Calculations with MACE-MPA-0 in MACE are used to track down the strain along [100] under uniaxial stress at which the transverse strain of VNiPt (Imm2) comes to 0.346 %, allowing a margin of 0.060 %. Runs are available at -2, -1, +1 and +2 % and at no other settings.

Starting at +1 %, the calculation returns −0.323 %. So far the result is too low. Physics offers a guide here: a crystal that is stretched in one direction usually shrinks across it. Following that hint, the next run uses −1 % and yields 0.321 %. That is within the tolerance, so the search ends there, after two runs.